Matching a wanted lattice parameter c for ZnPbTe2 (I4/mcm) by adjusting the pressure

Target: a lattice parameter c of 6.8519 Å for ZnPbTe2 (I4/mcm), give or take 0.0100 Å. The setting to find is the pressure. Calculations are done with r2SCAN+SOC in the unnamed code. The available settings are 0, 2, 4 and 8 GPa. There are no runs at any other setting.

We start at 0 GPa. That gives 7.1079 Å.

We know that pressure usually shortens the lattice parameters. With the current value too high, that points to 4 GPa, and the run there gives 6.9625 Å.

A linear estimate from the last two runs gives about 7.0 GPa. The closest available setting is 8 GPa, and it gives 6.8500 Å.

This lies within the tolerance of the target, and the search is done.